## Lattice parameter a across crystals of space group P-43m that contain phosphorus: locating a target value

Among 8 crystals of space group P-43m that contain phosphorus, we seek one whose lattice parameter a is 5.24 Å within 0.03 Å, calculating candidates one by one with PBEsol+D3 in SIESTA 5.4.2. For all candidates, the mean atomic mass is available beforehand:

```
candidate  mean atomic mass (u)
Al4AsP3                      34
In4As3P                      89
Ga4As3P                      67
Al4As3P                      45
AlB3P4                       23
In4AsP3                      78
Ga4AsP3                      56
Al3BP4                       27
```

Within crystals of space group P-43m that contain phosphorus, those with a higher mean atomic mass have mostly shown a larger lattice parameter a in earlier results, and the selection follows this rule.

The first candidate is Ga4As3P, with a lattice parameter a of 5.60 Å.

With the result above the target, the search moves to a lower mean atomic mass and takes Al4As3P (45 u), which gives 5.63 Å.

The result for Al4As3P moved away from the target, against the rule of thumb, so the mean atomic mass is not all that matters. The search continues. Since the result exceeds the target, the next choice is Al3BP4, whose mean atomic mass of 27 u is lower. It yields 5.24 Å.

This is the crystal sought, and the search ends.